Adjusting biaxial strain in the (001) plane to reach a target density in Mg5ZnO6 (Cmmm)

The aim is to find the biaxial strain in the (001) plane that brings the density of Mg5ZnO6 (Cmmm) to 4.194 g/cm³, to within 0.005 g/cm³. Each run is a calculation with rigid-ion Morse in LAMMPS 22 Jul 2025. Calculations are available only at -1, -0.5, 0, +0.5 and +1 %.

A first run at 0 % yields 4.143 g/cm³. The value found up to this point is too low. Stretching a crystal usually lowers its density, so the search moves to -0.5 %, where the result is 4.169 g/cm³.

A linear estimate from the two latest runs gives about -0.98 %. Running at -1 %, the closest available setting, yields 4.196 g/cm³. That is close enough to the target of 4.194 g/cm³, and the search stops here.